This section looks at the formation energy of GaIn3O6 (R3). We look for the share of In replaced by Lu where it equals -2.814 eV/atom, within 0.080 eV/atom. All runs use PBEsol in VASP. The runs are limited to 0, 33.3, 66.7 and 100 %.

The first run is at 33.3 %. It gives -2.235 eV/atom.

This is too high. One run does not show which way to go. So we make a second run at 100 %. It gives -3.289 eV/atom.

A linear estimate from the last two runs gives about 70 %. The closest setting we have is 66.7 %. The run there gives -2.767 eV/atom.

So the target of -2.814 eV/atom is met within the tolerance. It took three runs.